We have 9 films with (0001) faces and want one with a surface energy of 1.29 J/m², allowing 0.04 J/m². Calculations with AM05 in SIESTA are made for one candidate at a time.

The mean nearest-neighbour distance of each candidate is known from earlier calculations and is listed below.

```
candidate,crystal structure,film,mean nearest-neighbour distance (Å)
GeO2(0001),P3_221,5.7 Å,1.72
Al3Ni2(0001),R-3m,9.9 Å,2.49
La(0001),P6_3/mmc,21.2 Å,3.60
Mg2PtSn(0001),P6_3/mmc,12.6 Å,2.72
Ti2O3(0001),R-3c,9.3 Å,1.93
Zr3Al(0001),P6_3/mmc,7.5 Å,2.97
SiO2(0001),P3_121,10.9 Å,1.61
In2O3(0001),P3_121,4.9 Å,2.05
NaBi3(0001),P6_3/mmc,5.6 Å,3.36
```

Among films with (0001) faces, a larger mean nearest-neighbour distance has mostly gone together with a lower surface energy in earlier results, and this guides our choice.

The search opens with Ti2O3(0001). Its surface energy is 1.82 J/m². The value lies above the target. Moving to a larger mean nearest-neighbour distance, we calculate Al3Ni2(0001), whose mean nearest-neighbour distance is 2.49 Å, and get 1.32 J/m². This is the crystal we were looking for, and the search ends here after two runs.